# Finding the biaxial strain in the (0001) plane that gives Zn5CdS6 (P3m1) a chosen density

For Zn5CdS6 (P3m1), the task is to locate the biaxial strain in the (0001) plane that gives a density of 4.19 g/cm³, with a tolerance of 0.01 g/cm³. The runs are done with Stillinger-Weber in LAMMPS. We cannot choose the setting freely, because runs are possible only at 0, +1, +2 and +3 %.

We start at 0 % and obtain 4.25 g/cm³. As stretching a crystal usually lowers its density, and the present value is too high, the search moves towards +2 %. With this setting we obtain 4.16 g/cm³. From a straight line through the two latest points, the target should lie near +1.3 %. The closest setting available, +1 %, yields 4.21 g/cm³. Since +1 % and +2 % are adjacent settings and the target of 4.19 g/cm³ lies between their results, the search cannot be refined any further. Neither result is within the tolerance. We report +1 % as the closer one, with 4.21 g/cm³. Drawing a straight line between the two results, the target would be reached at about +1.4 %.

All of the runs discussed so far are collected in the following table in the order they were carried out.

| strain (%) | density (g/cm³) |
|---|---|
| 0 | 4.25 |
| 2 | 4.16 |
| 1 | 4.21 |